For Fe8Co5Ni3 (P2/m), the biaxial strain in the (001) plane is adjusted until the in-plane stress comes to −3.504 GPa, within 0.400 GPa. The in-plane stress is calculated with PBE in VASP. Runs are available only at -1.6, -0.8, +0.8 and +1.6 %.

Run one is at +0.8 % and gives 1.972 GPa.

The last result was too high. The next setting was chosen on the side indicated by a known effect. That effect is that more stretching needs more tensile stress. With −1.6 %, the value is −3.463 GPa. The target of −3.504 GPa is reached within the tolerance. The search ends here after two runs.